Which of 13 crystals of space group R3m has a band gap of 0.690 eV within 0.090 eV? Candidates calculated in turn with WC using FLEUR. Before the runs, all structures had been relaxed with PBEsol. Mean atomic mass of each candidate, already known:

<table>
<tr><th>candidate</th><th>mean atomic mass (u)</th></tr>
<tr><td>SrMgSO</td><td>40.00</td></tr>
<tr><td>In2Ni3PBr</td><td>73.80</td></tr>
<tr><td>CaTiO3</td><td>27.19</td></tr>
<tr><td>AlInAsP</td><td>61.92</td></tr>
<tr><td>YGa2InN4</td><td>49.90</td></tr>
<tr><td>SrAg4BiSb</td><td>121.41</td></tr>
<tr><td>SrAg4BiP</td><td>108.44</td></tr>
<tr><td>HfMoSiN</td><td>79.13</td></tr>
<tr><td>Mn2NiCu</td><td>58.03</td></tr>
<tr><td>TaSiGe2</td><td>88.57</td></tr>
<tr><td>BaTi2PbO6</td><td>53.63</td></tr>
<tr><td>Al2GaInP4</td><td>45.30</td></tr>
<tr><td>ScAlN2</td><td>24.99</td></tr>
</table>

Earlier results for crystals of space group R3m show that a higher mean atomic mass mostly goes with a smaller band gap. This guides the choice of candidates here.

1. The first candidate, In2Ni3PBr, gives 0.000 eV.
2. Below target, so lower mean atomic mass next: BaTi2PbO6, mean atomic mass 53.63 u, gives 2.288 eV.
3. A line through the last two points gives mean atomic mass near 67.72 u. AlInAsP, at 61.92 u, is nearest. Result 0.711 eV.

That meets the target of 0.690 eV, so this crystal is the one looked for. Stopped after three runs.